Search over the biaxial strain in the (001) plane for Mo2SeS3 (Imm2), target density 5.835 g/cm³, tolerance 0.020 g/cm³. Method PBE+D3(BJ), program VASP. Settings that can be run are limited to -1.5, 0, +1.5 and +3 %.

At 0 % the first run gives 5.678 g/cm³.

The value is too low. Stretching a crystal usually lowers its density, so the search moves to −1.5 %, which gives 5.826 g/cm³.

That meets the target 5.835 g/cm³ within tolerance. Search stopped after two runs.